The volume per atom of Al3B5As8 (Pm) should reach 16.892 Å³ within 0.100 Å³. The pressure is varied to find the point. Method: rev-vdW-DF2, program: Quantum ESPRESSO. The choice is limited to 0, 2, 4 and 6 GPa. Runs at other settings are not possible.

First setting 0 GPa. The value comes out as 17.152 Å³. Current value: too high. Since pressure lowers the volume per atom, the search moves toward 4 GPa. The run at 4 GPa gives 16.120 Å³. The target lies between the results at 0 GPa and 4 GPa. The next run is at 2 GPa, between the two. It gives 16.601 Å³. Result: no available setting fits. The target of 16.892 Å³ falls between 0 GPa and 2 GPa. Neither result is within the tolerance. Best result: 0 GPa, with 17.152 Å³. A straight line between the two would hit the target near 0.9 GPa.

All runs are listed below in the order they were made.

| pressure (GPa) | volume per atom (Å³) |
|---|---|
| 0 | 17.152 |
| 4 | 16.120 |
| 2 | 16.601 |